The question is which of 11 crystals that contain oxygen has a density equal to 4.69 g/cm³ to within 0.10 g/cm³. Candidates are calculated one after another with MACE-MPA-0, using MACE.

Each candidate is listed with its mean atomic mass, which does not need to be calculated.

| candidate | mean atomic mass (u) |
|---|---|
| LaGa3B4O12 (R32) | 29.17 |
| BaSr2Hf3O9 (P4/mmm) | 66.14 |
| RbScSiO4 (P6_3) | 31.79 |
| Ag3PO4 (P-43n) | 52.32 |
| RbLaGe2O6 (P4/mmm) | 46.56 |
| HfSnO4 (I4_1md) | 60.20 |
| CoCuIr4O8 (F-43m) | 72.81 |
| BaLiCuO2 (Imma) | 47.96 |
| KYMn2O6 (P-6m2) | 33.39 |
| MgCd2O3 (P3m1) | 49.52 |
| KLaZrHfO6 (I-4) | 54.37 |

Earlier results for crystals that contain oxygen show that those with a higher mean atomic mass mostly have a higher density. This guides the choice of candidates.

Starting with RbScSiO4, the calculation yields a density of 2.90 g/cm³. Below target. Selecting a higher mean atomic mass: RbLaGe2O6, mean atomic mass 46.56 u, result 6.53 g/cm³. The value is too high. KYMn2O6, with its lower mean atomic mass of 33.39 u, is calculated next and yields 4.66 g/cm³. This crystal is the one sought, and the search ends.